This section reports on a search among 11 crystals that contain gadolinium for one with a maximum atomic spin moment of 7.01 μB, with a tolerance of 0.01 μB. Each candidate is calculated in turn with PBE+U in VASP. Earlier calculations give the following values of the volume per atom for the candidates.

```
candidate    structure  volume per atom (Å³)
Gd2Tl2Bi3Sb     P6/mmm                 31.75
Gd3Mg2Ni6        Im-3m                 17.19
Gd8TeS3O8       P4/mmm                 18.49
Gd3WBr3O6       P6_3/m                 16.64
GdAl2Ga2Ni        Cmcm                 17.58
GdMnAgO4        P4/nmm                 12.66
GdNi3Sn6          Pmmn                 20.96
Gd12AlGaCo4       Immm                 25.55
Gd2Y6Rh5B12       C2/m                 14.62
CaGdNi8B2       P6/mmm                 12.56
Gd2MgPd2        P4/mbm                 23.19
```

Earlier results for crystals that contain gadolinium show that those with a larger volume per atom mostly have a larger maximum atomic spin moment, and this guides the choice of candidates.

The search started from GdMnAgO4, for which the calculated maximum atomic spin moment is 6.85 μB.

Because the result is too low, a candidate with a larger volume per atom followed, namely Gd12AlGaCo4 with 25.55 Å³. The calculated value is 7.04 μB.

A linear estimate from the last two results suggests a volume per atom of roughly 23.51 Å³. The closest remaining candidate is Gd2MgPd2, with 23.19 Å³, whose calculation yielded 6.97 μB.

The search is complete, and it has not produced a match. Taking the results to date and the guiding rule into account, the volume per atom of the wanted crystal should be between 23.19 Å³ and 25.55 Å³. The untried candidates do not include any with a value in that interval. The closest result obtained was 7.04 μB, for Gd12AlGaCo4.